The task is to find the strain along [010] under uniaxial stress at which the mean nearest-neighbour distance of ScNbPb2O6 (Pmm2) reaches 2.0403 Å, within 0.0004 Å. This is answered by calculations with PBEsol in VASP. A run may be performed at each of the settings -1.6, -0.8, 0, +0.8 and +1.6 %, but at no other setting.

The initial calculation at 0 % yields 2.0380 Å.
The result so far is too low, and since stretching a crystal usually moves its atoms apart, the setting +1.6 % is the appropriate next step. It gives 2.0420 Å.
Drawing a straight line through the last two points puts the target near +0.92 %. The next run is therefore made at +0.8 %, the nearest available setting, and gives 2.0401 Å.
This lies within the tolerance of the target value, and no further runs are needed.